Matching a target maximum zone-centre phonon frequency without LO shift across crystals that contain tellurium

Which of 12 crystals that contain tellurium has a maximum zone-centre phonon frequency without LO shift of 344.7 cm⁻¹, within 20.0 cm⁻¹? We calculate the maximum zone-centre phonon frequency without LO shift one candidate at a time with SevenNet-0 in SevenNet.

The following table gives the mean nearest-neighbour distance of the candidates, taken from earlier calculations.

| candidate | mean nearest-neighbour distance (Å) |
|---|---|
| Ge3Sb2Te3Se3 (C2/m) | 2.78 |
| CuPb2TeO6 (I4/m) | 2.12 |
| Zn3Te2Se (I-4m2) | 2.60 |
| Zn5Te3Se2 (Cm) | 2.57 |
| ZnTe (zinc blende) | 2.68 |
| SrSn3Te4 (Pm-3m) | 3.28 |
| MgCoTe4 (P2_1/c) | 2.65 |
| KAlTe2 (P3m1) | 2.77 |
| MoTeS (F-43m) | 2.53 |
| Al2TeC (R3m) | 2.13 |
| MgZn2CdTe4 (Cm) | 2.72 |
| Zn2Hg2Te3Se (Pmm2) | 2.67 |

Earlier results for crystals that contain tellurium show that those with a larger mean nearest-neighbour distance mostly have a lower maximum zone-centre phonon frequency without LO shift. We use this to guide the choice.

The first candidate is CuPb2TeO6, and its maximum zone-centre phonon frequency without LO shift comes out as 598.7 cm⁻¹.

Too high, so we pick MoTeS, with a larger mean nearest-neighbour distance of 2.53 Å, and get 360.3 cm⁻¹.

That makes this crystal the one we want, and we stop here.